Which of the crystals that contain scandium has the wanted maximum zone-centre phonon frequency without LO shift?

The goal here is to find, among 9 crystals that contain scandium, a crystal with a maximum zone-centre phonon frequency without LO shift of 334.2 cm⁻¹, within 20.0 cm⁻¹. Each candidate is calculated separately with PBEsol in the unnamed code.

From earlier calculations, the candidates have the following values of mean nearest-neighbour distance.

<table>
<tr><th>candidate</th><th>structure</th><th>mean nearest-neighbour distance (Å)</th></tr>
<tr><td>Sc2TaNbO8</td><td>P2</td><td>1.95</td></tr>
<tr><td>ScAlN2</td><td>P3m1</td><td>1.95</td></tr>
<tr><td>Sc2Al</td><td>P6_3/mmc</td><td>2.88</td></tr>
<tr><td>ScMnCo</td><td>Imma</td><td>2.48</td></tr>
<tr><td>Sc4GaN5</td><td>Immm</td><td>2.19</td></tr>
<tr><td>ScTiSi</td><td>P4/nmm</td><td>2.70</td></tr>
<tr><td>ScGa5N6</td><td>P3m1</td><td>1.96</td></tr>
<tr><td>YSc3AlN5</td><td>I4mm</td><td>2.12</td></tr>
<tr><td>Li2ScInO4</td><td>I-4m2</td><td>2.12</td></tr>
</table>

Among crystals that contain scandium, earlier results suggest that the maximum zone-centre phonon frequency without LO shift is mostly lower when the mean nearest-neighbour distance is larger. The search makes use of this trend.

1. First, we calculate ScGa5N6. The result is 720.9 cm⁻¹.
2. That is too high. Moving to a larger mean nearest-neighbour distance, we take ScTiSi, whose mean nearest-neighbour distance is 2.70 Å. Its result is 327.1 cm⁻¹.

Since this is close enough to 334.2 cm⁻¹, we have found the crystal and stop here after two runs.